### Search over pressure for a wanted lattice parameter b of B2PN (Cmm2)

What pressure brings the lattice parameter b of B2PN (Cmm2) to 6.61 Å, within 0.03 Å? This was settled by calculations with PBE+D3(BJ), using Quantum ESPRESSO 7.5. Calculations are restricted to the settings 0, 1, 2, 3 and 4 GPa, and no others can be run.

The first run, at 0 GPa, gave 7.09 Å. So far the value is too high. The next setting, 1 GPa, was picked on the side indicated by the fact that pressure usually shortens the lattice parameters, and it gave 6.87 Å. A straight line through the last two results gives about 2.2 GPa for the target. The nearest available setting is 2 GPa, which gave 6.71 Å. From a straight line through the last two runs, the target is expected at about 2.6 GPa. The closest available setting is 3 GPa, and it gave 6.59 Å. The target of 6.61 Å is met within the tolerance, so no further runs were needed.